# Search among crystals of space group P4/mmm for a given density

Using MS1 in VASP, candidates from 11 crystals of space group P4/mmm are calculated one after another until one has a density of 2.81 g/cm³, within 0.20 g/cm³. Already available for all candidates is the mean atomic mass:

```
candidate   mean atomic mass (u)
FeNi                        57.3
Fe2CoNi4Pd                  64.0
Ba2ZrTiO6                   51.0
Ti2AlMo                     54.7
TaNbRh6                    111.4
Al3Rh2Ru                    64.6
CoNi                        58.8
TiAl                        37.4
Al3Co2Ru                    50.0
Al3Ni2Ru                    49.9
Ca6SiGeO2                   37.3
```

Earlier results show a pattern for crystals of space group P4/mmm. Those with a higher mean atomic mass mostly also have a higher density, which guides the next pick.

1. First: Al3Ni2Ru, with a density of 6.72 g/cm³.
2. Above the target. A lower mean atomic mass is tried with Ca6SiGeO2 (37.3 u), which gives 2.89 g/cm³.

This is the crystal that was sought, and the search ends.